Finding the pressure at which the lattice parameter a of Sb3AsTe3Se3 (Cm) is 14.4078 Å, within 0.0300 Å, took several PBE+D3(BJ) calculations in SIESTA, which I describe below. Runs are possible only at 0, 2, 4 and 6 GPa, so that is the set of settings to choose from.

The first run, at 0 GPa, gave 14.6249 Å. Since the value was too high and pressure usually shortens the lattice parameters, the sensible next step was 2 GPa. It gave 14.4654 Å. This was in the right direction but still short, so I continued to 4 GPa and got 14.3241 Å. No setting reached the target in the end. 2 GPa and 4 GPa are neighbours among the available settings, and 14.4078 Å lies between their results, yet neither result falls within the tolerance. The closer of the two is 2 GPa, with 14.4654 Å, and a straight line between them reaches the target at about 2.8 GPa.